Finding the pressure that gives CaMgF4 (Cmc2_1) a chosen band gap

At what pressure does the band gap of CaMgF4 (Cmc2_1) reach 6.654 eV, to within 0.040 eV? We answer this with calculations using PBE in GPAW. We can carry out runs at 0, 4, 8 and 16 GPa and at no other settings.

Starting at 16 GPa, we find 7.429 eV.

An extreme setting was used first, and it produced a value above what we want. The search can only go one way from there. The next run, with 8 GPa, gives 7.125 eV.

A linear estimate from the last two runs puts the target near −4.4 GPa. The nearest setting we can use is 0 GPa, and it gives 6.669 eV.

This is within the tolerance, and the search ends here after three runs.

For reference, every run from the steps above is collected in the following table, in the order in which it was made.

```
pressure (GPa)  band gap (eV)
16                      7.429
8                       7.125
0                       6.669
```